### The biaxial strain in the (100) plane at which TiTaO4 (Cmmm) attains a prescribed volume per atom

This search seeks the biaxial strain in the (100) plane for which the volume per atom of TiTaO4 (Cmmm) equals 11.389 Å³ within 0.020 Å³. All runs are SevenNet-0 calculations in SevenNet 0.13.0. Only the settings -1, -0.5, 0, +0.5 and +1 % are available for calculation.

The search starts at 0 %, which gives 11.462 Å³. The search has so far given a value that is too high. We used the fact that stretching a crystal usually gives it more volume to choose the next setting. That setting is −1 %. The result is 11.292 Å³. Drawing a straight line through the last two runs gives about −0.43 %. At −0.5 %, the nearest available setting, the result is 11.377 Å³. The target is met within the tolerance. The search ends with this run.